Looking through crystals that contain nitrogen to match a required band gap

This search looked for a crystal among 11 crystals that contain nitrogen with a band gap of 1.873 eV, within 0.090 eV. The band gap was computed one candidate at a time, with optB88-vdW in SIESTA. For the geometry, structures that had previously been relaxed with r2SCAN were used.

The following table lists the candidates with their mean atomic mass, which did not need to be calculated.

```
candidate,mean atomic mass (u)
YScInN3 (C2/m),48
Y2ScIn5N8 (Pm),57
MoN (P6_3mc),55
Na2PC2N (Pmm2),19
Na4PC4N3 (Fmm2),18
Al3In3PN5 (P3m1),44
Nb4N3 (I4/mmm),59
ScAl2InN4 (P2/m),34
TiMo3N4 (P2/m),49
Y2Sc3In3N8 (Pm),48
ZrTi4N5 (Immm),35
```

The choice was guided by earlier results for crystals that contain nitrogen, in which a higher mean atomic mass was mostly found together with a smaller band gap. For the first candidate, TiMo3N4, the band gap was 0.000 eV. The value was too low. The next candidate therefore had a lower mean atomic mass: Na2PC2N, with 19 u, which gave 2.307 eV. Since the result was above the target, I moved to a higher mean atomic mass and took ScAl2InN4 (34 u). This gave 1.870 eV. The result was within the tolerance, so this crystal was the one looked for.